### Among crystals that contain indium, a crystal with the wanted longitudinal speed of sound

The question for this entry: which of 10 crystals that contain indium has a longitudinal speed of sound of 4.901 km/s, within 0.090 km/s? We calculate the longitudinal speed of sound with MACE-MPA-0 in MACE 0.3.16, one candidate at a time.

Below is the mean atomic mass of each candidate, known before the search starts.

| candidate | structure | mean atomic mass (u) |
|---|---|---|
| Zn4AlInO7 | P6_3/mmc | 39.6 |
| Zn2InPN4 | I-4 | 41.6 |
| Al2In2CdHgO8 | Pm | 51.8 |
| AlGa2InCu2O8 | Pm | 38.3 |
| Ga2In3AsP4 | R3m | 68.3 |
| In2Ag3BiO6 | C2/m | 71.5 |
| Sc2AlIn3N6 | P1 | 45.4 |
| InAsO4 | Cmmm | 42.3 |
| Ca3In3CdPb | R-3m | 98.0 |
| AlGaIn4N6 | Cm | 53.3 |

Earlier results tell us that for crystals that contain indium, the longitudinal speed of sound is mostly lower when the mean atomic mass is higher. That guides the choice here.

Our first calculation is for AlGaIn4N6: 5.862 km/s. Above target, so we go to Ga2In3AsP4, whose mean atomic mass is higher at 68.3 u. Result: 4.845 km/s. This is within the tolerance, so the search ends with this crystal after two runs.